Which of 9 films that contain beryllium has an ionisation energy of 5.691 eV, to within 0.070 eV? The ionisation energy is calculated with HSE06 in VASP, one candidate at a time. The crystal structures had been relaxed beforehand with PBEsol. Earlier calculations have provided the band gap for every candidate. These are collected in the following table.

| candidate | crystal structure | film | band gap (eV) |
|---|---|---|---|
| BeSe(110) | zinc blende | 7.3 Å | 3.5 |
| ZnBe3Cd2Te3Se3(10-10) | P31m | 12.2 Å | 2.7 |
| ZnBe3Se2S2(11-20) | R3m | 7.2 Å | 3.5 |
| Be5Sn5Sb6As4(110) | – | 11 Å, As at the surface | 0.5 |
| Be4CdSe5(100) | I-4m2 | 7.4 Å | 2.5 |
| ZnBeS2(11-20) | R3m | 9.0 Å | 3.7 |
| LiBeAs(100) | P4/nmm | 3.7 Å | 2.1 |
| BeSnSb2(110) | – | 11 Å, Sb at the surface | 0.3 |
| BeTe(110) | zinc blende | 11.9 Å | 2.4 |

We are guided by earlier results for films that contain beryllium: within this group, a larger band gap mostly goes with a higher ionisation energy. Take BeSe(110) first. Its calculated ionisation energy is 6.637 eV. Too high, so a smaller band gap is wanted. We take LiBeAs(100) (2.1 eV), which yields 4.320 eV. A straight line through the last two results puts the target at a band gap of about 2.9 eV. Of the candidates left, ZnBe3Cd2Te3Se3(10-10) (2.7 eV) comes nearest, and it gives 5.948 eV. The straight line through the last pair of results reaches the target at a band gap of about 2.6 eV. We therefore take Be4CdSe5(100), whose band gap is 2.5 eV, and find 5.702 eV. So this is the crystal we were seeking, and no further candidates need be examined.